# Search for a target mean nearest-neighbour distance in a set of crystals of the NiAs type

This brief records a search among 11 crystals of the NiAs type for a mean nearest-neighbour distance of 2.5266 Å (tolerance 0.0100 Å). Each candidate is calculated in turn with UPET 0.3.1 at the PET-OMAD-S level.

The candidates and their mean atomic mass, which is already known, are given below.

<table>
<tr><th>candidate</th><th>mean atomic mass (u)</th></tr>
<tr><td>InAs</td><td>94.87</td></tr>
<tr><td>LuTe</td><td>151.28</td></tr>
<tr><td>GaN</td><td>41.87</td></tr>
<tr><td>LuS</td><td>103.52</td></tr>
<tr><td>LiCl</td><td>21.20</td></tr>
<tr><td>IrPb</td><td>199.71</td></tr>
<tr><td>ZrSi</td><td>59.65</td></tr>
<tr><td>GaSe</td><td>74.35</td></tr>
<tr><td>NbP</td><td>61.94</td></tr>
<tr><td>LuSe</td><td>126.97</td></tr>
<tr><td>SiSn</td><td>73.40</td></tr>
</table>

For crystals of the NiAs type, previous results indicate that the mean nearest-neighbour distance is mostly larger where the mean atomic mass is higher. The choice of candidates is guided accordingly.

For the first candidate, IrPb, the mean nearest-neighbour distance comes out as 2.7688 Å. Since the value exceeds the target, the next candidate has a lower mean atomic mass. This is LuSe (126.97 u), which yields 2.8160 Å. The result for LuSe moved away from the target, contrary to the rule of thumb, so mean atomic mass is not all that matters. The search continues. Being too high, the last result points to a lower mean atomic mass. NbP, with 61.94 u, is calculated next and gives 2.5247 Å. With this result inside the tolerance, the crystal is identified and the search stops.